Which of the 12 crystals that contain scandium reaches an effective hole mass of 2.353 mₑ, within 0.080 mₑ? The candidates are calculated in turn with PBE, using FLEUR MaX-R8.1. For each candidate, the band gap has already been calculated. These values are collected in the following table.

| candidate | structure | band gap (eV) |
|---|---|---|
| Sc2ZnO4 | spinel | 2.99 |
| ScAl2InN4 | P3m1 | 1.62 |
| ScAlN2 | P-6m2 | 1.70 |
| ScBiSeO2 | Cmcm | 0.95 |
| La2YScO6 | P3m1 | 3.50 |
| Sc2InN3 | P-3m1 | 1.05 |
| Sc7InN8 | P2/m | 0.42 |
| Sc2AlGaN4 | P2/m | 1.14 |
| ScInN2 | P-4m2 | 1.21 |
| YSc2InN4 | P4/mmm | 0.34 |
| YSc2AlN4 | P2/m | 0.32 |
| ScAlO3 | cubic perovskite | 1.44 |

Earlier results for crystals that contain scandium show that those with a larger band gap mostly have a larger effective hole mass. This guides the choice of the next candidate.

For YSc2InN4, taken first, the result is 0.367 mₑ. Too low. We move to a larger band gap and take Sc2ZnO4, whose band gap is 2.99 eV. The result is 0.959 mₑ. Since the value lies below the target, La2YScO6 follows, with its larger band gap of 3.50 eV. It yields 2.640 mₑ. The rule guiding the search and the values computed so far both point to a band gap from 2.99 eV to 3.50 eV. Every candidate not yet tried lies outside this interval. The search therefore ends after three runs, with La2YScO6 closest at 2.640 mₑ.